Which of 11 crystals that contain cadmium has a transverse speed of sound of 1.442 km/s, within 0.030 km/s? To answer this, the transverse speed of sound was calculated for one candidate at a time with PBE+D3 in SIESTA. Listed below is the mean nearest-neighbour distance for each candidate, as known from earlier calculations.

```
candidate     structure  mean nearest-neighbour distance (Å)
Na6CdI8           Fm-3m                               3.1224
ZnCdSeS            P3m1                               2.4446
CdTe        zinc blende                               2.8409
Ga2CdSe4            I-4                               2.4890
CdTe           wurtzite                               2.8310
Zn3CdO4            P3m1                               2.0068
CdS            wurtzite                               2.5422
Cd2SeS              R3m                               2.5696
Mg2CdHg2S5        I-4m2                               2.5029
Cd4TeSe3          P-43m                               2.6681
CdSe           wurtzite                               2.6537
```

For crystals that contain cadmium, earlier results indicate that the transverse speed of sound is mostly lower where the mean nearest-neighbour distance is larger. This relation was used to choose candidates. First in line is Cd2SeS, yielding 1.691 km/s. Too high. A crystal with a larger mean nearest-neighbour distance is chosen, CdTe (wurtzite) (2.8310 Å), and gives 1.279 km/s. The linear estimate based on the last two results is a mean nearest-neighbour distance of about 2.7276 Å. Of the candidates not yet calculated, Cd4TeSe3 (2.6681 Å) lies nearest and yields 1.287 km/s. Since the value is below the target, the next choice is CdSe, whose mean nearest-neighbour distance is smaller at 2.6537 Å. The result is 1.445 km/s. This matches 1.442 km/s within the tolerance, and the search ends with this crystal.